Target: a maximum zone-centre phonon frequency without LO shift of 240.3 cm⁻¹ within 8.0 cm⁻¹, among 14 crystals that contain tellurium. Each candidate is calculated in turn with PET-OMat-S in UPET. The table lists the volume per atom of each candidate, as obtained in earlier calculations.

| candidate | structure | volume per atom (Å³) |
|---|---|---|
| IrTeS | Cm | 21.02 |
| BaNiSnTe4 | I-4 | 32.53 |
| Ag2GeTe3 | Cmc2_1 | 32.29 |
| Sc2GeTe2Se2 | I-4m2 | 26.90 |
| TiWSnTe6 | Cm | 29.15 |
| GeSn2Te2Se | P-3m1 | 29.15 |
| Ge4SnTe4S | Cm | 28.11 |
| HgPb4Te4Se | R3m | 33.43 |
| Be2Cd3TeS4 | I-4m2 | 22.51 |
| PtGe2Te2Se | Imm2 | 26.12 |
| Zn2HgTe2S | P3m1 | 28.63 |
| Pb5Te2S3 | I-4m2 | 40.99 |
| Zn5TeSeS3 | R3m | 22.63 |
| GaMo4Te8 | F-43m | 25.45 |

For crystals that contain tellurium, earlier results link a larger volume per atom mostly to a lower maximum zone-centre phonon frequency without LO shift. The search uses this to choose candidates. The first candidate is Zn5TeSeS3, with a maximum zone-centre phonon frequency without LO shift of 315.7 cm⁻¹. Too high. Next is PtGe2Te2Se, whose volume per atom is larger at 26.12 Å³, giving 245.8 cm⁻¹. With the result inside the tolerance of the target, this crystal is the one sought. The search took two runs.